# Screening crystals that contain potassium for a set value of Young's modulus

Among 16 crystals that contain potassium, one is sought whose Young's modulus equals 52 GPa to within 8 GPa. Candidates are calculated one by one with PBEsol in the unnamed code. The formation energy of each candidate is known from earlier calculations and is listed below.

\begin{tabular}{lrr}
\hline
candidate & structure & formation energy (eV/atom) \\
\hline
K2ZnHgAs2 & P-6m2 & -0.3731 \\
KLaMoO4 & P4/nmm & -2.4245 \\
K4IBr2Cl & I4/mmm & -1.7592 \\
K2Na4MnCl8 & I4/mmm & -1.7071 \\
K2Li3TlI3Br3 & Cm & -1.4370 \\
KBaTa2O6 & Fm-3m & -2.9004 \\
K3NaS2O8 & P-3m1 & -1.9483 \\
KNaNb2O6 & R3m & -2.5700 \\
KAsO2 & R-3m & -1.0978 \\
KNaGa2Te4 & I422 & -0.6117 \\
K4Se3S3 & P1 & -0.7908 \\
K4Br3Cl & Im-3m & -1.8341 \\
KLaSn2O6 & P4/mmm & -2.1994 \\
KLaHfO4 & P4/nmm & -3.1295 \\
KLaZrO4 & P4/nmm & -3.1043 \\
RbKBa6 & P-6m2 & 0.1225 \\
\hline
\end{tabular}

Earlier results for crystals that contain potassium show that those with a higher formation energy mostly have a lower Young's modulus. This guides the choice.

The first candidate is KLaHfO4. Its Young's modulus comes out as 114 GPa.

A value above the target calls for a higher formation energy. The choice is KLaMoO4, whose formation energy is −2.4245 eV/atom, and its result is 114 GPa.

The result exceeds the target. The next candidate should have a higher formation energy, and K2Na4MnCl8, at −1.7071 eV/atom, is chosen. It yields 27 GPa.

A straight line through the two most recent points reaches the target at a formation energy of roughly −1.9132 eV/atom. The nearest candidate left is K3NaS2O8, at −1.9483 eV/atom, and its result is 52 GPa.

This crystal fulfils the condition. The search ends after four runs.